Target: a Debye temperature of 1243.76 K (within 60.00 K) for BN (zinc blende). The share of B replaced by Ga is varied and each setting is calculated with r2SCAN in VASP 6.6.1. The answer is limited to the computed settings, which are 0, 25, 50, 75 and 100 %.

At 50 %, the starting point, the result is 952.44 K. This is too low, and one run does not show which way to go, so a second run is made at 100 %. It gives 636.54 K. A straight line through the last two runs reaches the target at about 4 %. The nearest available setting, 0 %, gives 1935.48 K. Since the target falls between the runs at 0 % and 50 %, the next run is at 25 %, between them. The result is 1249.13 K. The result meets the target of 1243.76 K within the tolerance. The search is complete.